## Tuning the band gap of TaNbO5 (Cm) by thickness of a film with (010) faces

Target: band gap of TaNbO5 (Cm) equal to 1.95 eV, within 0.03 eV. The thickness of a film with (010) faces needed is found from vdW-DF-C09 calculations in SIESTA 5.4.2. Prior to these calculations, all structures had been relaxed with PBEsol. Only the settings 3.8, 5.8, 7.7 and 9.6 Å are available for calculation.

A first run at 3.8 Å gives 2.64 eV.

With the first value too high and the first setting already at the edge of the range, all remaining candidates lie on one side. The run at 7.7 Å followed, giving 2.29 eV.

The value moved toward the target without reaching it. At 9.6 Å, further along, 1.96 eV is obtained.

This meets the target of 1.95 eV within the tolerance. No further runs were made.